## Search over pressure for a target mean nearest-neighbour distance in W3MoSi8 (C2/m)

At which pressure does the mean nearest-neighbour distance of W3MoSi8 (C2/m) come to 2.5868 Å, within 0.0010 Å? This is determined by calculations with PBEsol in VASP 6.6.1. Only 0, 2.5, 5 and 10 GPa are available as settings for the runs.

The first run, at 5 GPa, gives 2.5805 Å. Status: the value is too low. It is known that pressure usually brings the atoms closer together. Setting 0 GPa lies on the side this indicates, and its result is 2.5928 Å. The last two runs, joined by a straight line, point to roughly 2.4 GPa. Run at 2.5 GPa: 2.5865 Å. This agrees with the target within tolerance, which ends the search.